For Ni2B (I4/mcm), the biaxial strain in the (100) plane is sought at which the strain normal to the plane equals -0.95 % to within 0.20 %. The calculations use PBE in VASP 6.6.1. The runs are restricted to the settings -2, -1, +1 and +2 %. Intermediate values cannot be computed.

At -2 %, the first calculation yields 2.01 %. As a crystal that is stretched in a plane usually gets thinner across it, and the present result is too high, the setting -1 % lies on the appropriate side. Its run gives 0.96 %. A linear estimate through the two latest runs gives about +0.8 %. The run at the nearest setting, +1 %, yields -0.90 %. This value meets the tolerance, and no further runs are needed.